## Finding a crystal with a given longitudinal speed of sound among crystals of four elements

We have 11 crystals of four elements. We look for one with a longitudinal speed of sound of 4.68 km/s, within 0.10 km/s. Each candidate is calculated separately with PET-OMat-S, using UPET 0.3.1. From earlier calculations, each candidate has a known volume per atom. The table gives them.

| candidate | structure | volume per atom (Å³) |
|---|---|---|
| In2CuAuSn6 | C2 | 25.328 |
| GaIn2SbP2 | Imm2 | 27.405 |
| AlIn4P2N3 | R3m | 18.550 |
| Y2Sc2InN5 | Cm | 13.173 |
| Hf2NiPtSi4 | Pm | 15.030 |
| TiW2CN2 | P-6m2 | 10.260 |
| HfZnGa2N4 | I-42m | 12.733 |
| Y2Sc3AlN6 | Cm | 12.287 |
| AlNiPdBi | Pmn2_1 | 17.450 |
| TaNbVC3 | C2/m | 10.586 |
| MgZnCd2S4 | I-4 | 23.766 |

Earlier results for crystals of four elements show that those with a larger volume per atom mostly have a lower longitudinal speed of sound. We use this to choose the next candidate. For GaIn2SbP2, the first candidate, we get 4.40 km/s. The result lies below the target. So we turn to MgZnCd2S4, which has a smaller volume per atom of 23.766 Å³. Its value is 4.70 km/s. So this is the crystal we wanted. The search took two runs.